For InBO3 (R-3c), the aim is a volume per atom of 10.37 Å³, within 0.03 Å³, and the biaxial strain in the (10-10) plane needed for it is sought through calculations with r2SCAN in VASP 6.6.1. Runs could be performed at -4.5, -3, -1.5 and 0 % and at no other settings.

Starting at -4.5 %, the value obtained is 9.99 Å³. The value so far was too low. Since stretching a crystal usually gives it more volume, the next run moved to -1.5 %, which gave 10.35 Å³. That result is within the tolerance, and no further runs were needed.